Which biaxial strain in the plane normal to [001] gives W (bcc) a volume per atom of 15.96 Å³, within 0.05 Å³? Runs with PBE in the unnamed plane-wave code settle it. Calculations are limited to the settings -1.75, -0.43, 0 and +0.25 %.

The first run, at +0.25 %, gives 16.19 Å³. So far the result is too high, and stretching a crystal usually gives it more volume. The search therefore moves to 0 % and obtains 16.14 Å³. A linear estimate based on the last two runs gives about −0.90 %. The closest setting available is −0.43 %, with 16.06 Å³. The value moved toward the target without reaching it. Going further, to −1.75 %, gives 15.81 Å³. Result: no suitable setting. The target 15.96 Å³ falls between the results of the adjacent settings −1.75 % and −0.43 %, both outside the tolerance. Best is −0.43 %, with 16.06 Å³, and a linear estimate gives about −0.96 %.